Matching a chosen electron affinity within films that contain tellurium

Which of these 14 films that contain tellurium comes to an electron affinity of 4.03 eV within 0.06 eV? Candidates are taken one at a time, with HSE06@PBE calculations in GPAW. These runs used structures relaxed previously with PBE. For each candidate, the band gap from previous calculations is listed below.

```
candidate        crystal structure    film  band gap (eV)
Zn3TeSeS(010)                   Cm   8.2 Å            2.9
Li6TeO6(10-11)                 R-3  15.0 Å            4.4
Ge5Te4S(010)                    Cm   6.2 Å            1.1
ZnBeTeS(11-20)                 R3m   5.9 Å            2.2
GeSnTeS(11-20)                 R3m   6.3 Å            1.0
Pb2TeS(11-20)                 R-3m   8.9 Å            1.8
GaTlTeSe(100)               P4/mbm  12.7 Å            1.1
ZnCdTeSe(11-20)                R3m   8.8 Å            2.2
ZnTe(11-20)               wurtzite   4.4 Å            3.5
Ga2TeS2(100)                I4_1md  14.5 Å            2.7
MgZnTe2(110)                Pmc2_1  11.6 Å            2.7
Cd3Te2Se(010)                 Imm2  20.6 Å            1.5
CdTe(11-20)               wurtzite   4.7 Å            2.9
GeSnTeSe(11-20)                R3m   6.4 Å            0.9
```

Earlier results for films that contain tellurium show that those with a larger band gap mostly have a smaller electron affinity, which guides the choice here.

First up is ZnBeTeS(11-20), which gives 3.78 eV.

That is too low, so a crystal with a smaller band gap is next: Pb2TeS(11-20), whose band gap is 1.8 eV. It gives 3.38 eV.

Pb2TeS(11-20) does not follow the rule of thumb: its result is further from the target. Band gap alone is not enough to guide the choice, and we go on. As the result is below the target, the next candidate should have a smaller band gap. GeSnTeSe(11-20), at 0.9 eV, comes out at 4.05 eV.

This crystal is the one sought, and the search ends.